Using UPET 0.3.1 with PET-OMat-S+D3(BJ), we calculate the Debye temperature of one candidate at a time until one of the 10 crystals of space group R3m that contain phosphorus comes within 9.00 K of 385.55 K.

The mean atomic mass of all candidates is known beforehand and is given in the table.

| candidate | mean atomic mass (u) |
|---|---|
| Rb4CdAsP | 80.0 |
| AlIn3Sb3P | 96.0 |
| Ga3In2P5 | 59.4 |
| Al4GaAs4P | 50.8 |
| In2AsP | 83.9 |
| Al2AsP | 40.0 |
| Al2Ga2BP5 | 35.9 |
| AlGa2In2P5 | 55.1 |
| AlInBiP | 95.4 |
| Ga2AsP | 61.3 |

Earlier results for crystals of space group R3m that contain phosphorus show that those with a higher mean atomic mass mostly have a lower Debye temperature. We use this to guide the choice.

The search starts at AlInBiP, and the Debye temperature we obtain is 232.53 K. That is too low, so we turn to a crystal with a lower mean atomic mass: Ga2AsP, with 61.3 u. It gives 362.95 K. Fitting a straight line through the last two points, we aim for a mean atomic mass of about 55.4 u. That leads us to AlGa2In2P5 (55.1 u), which gives 363.70 K. The result is below the target, so the next candidate should have a lower mean atomic mass. We take Al2AsP, whose mean atomic mass is 40.0 u, and get 442.91 K. A linear estimate from the last two results points to a mean atomic mass near 50.9 u. The closest remaining candidate is Al4GaAs4P (50.8 u), which gives 387.99 K. With 387.99 K, Al4GaAs4P is within range of 385.55 K. The search took five runs.